# Screening crystals that contain tantalum by density of states near the Fermi level

We search 13 crystals that contain tantalum for a density of states near the Fermi level of 1.387 states/eV per atom, within 0.020 states/eV per atom, calculating one candidate at a time with LDA in VASP 6.6.1. We start with what we have, the mean atomic mass of every candidate:

```
candidate          mean atomic mass (u)
TiTaAlC (P6_3mc)                     67
Ta6AlAg (Pm-3)                      153
TaCo4Ni2Mo (Amm2)                    79
TaWMo3N5 (P3m1)                      72
TiTaCN (R3m)                         64
TaNbSi2 (Pmmm)                       83
TaVC2 (R-3m)                         64
TaMo7 (C2/m)                        107
TaMo5 (P2/m)                        110
Ta2RuN3 (P-6)                        84
TiTa3C4 (P3m1)                       80
TaCoNiSi (P4mm)                      82
HfTaNbC3 (P3m1)                      81
```

For crystals that contain tantalum, earlier results tell us something useful: when the mean atomic mass is higher, the density of states near the Fermi level is mostly higher too. So we let the mean atomic mass steer the search. We try TiTa3C4 first and find 0.514 states/eV per atom. That is too low, so we pick a crystal with a higher mean atomic mass: Ta6AlAg, at 153 u, which gives 1.383 states/eV per atom. That matches what we want, so this crystal is our answer.